The volume per atom of Ti2CoNi3Si6 (Amm2) depends on the strain along [001] under uniaxial stress, and PBE runs in CP2K are used to find where it reaches 14.087 Å³, within 0.009 Å³. The set of permitted settings is limited to 0, +1, +2 and +3 %.

The search starts at +1 %, where the result is 14.060 Å³. The current value is too low. Since stretching a crystal usually gives it more volume, the next run uses +2 %, which gives 14.105 Å³. Between +1 % and +2 % the result passes the target of 14.087 Å³, but both values stay outside the tolerance and no further setting is available. The best result is 14.105 Å³, at +2 %. A straight line through the two results reaches the target at about +1.6 %.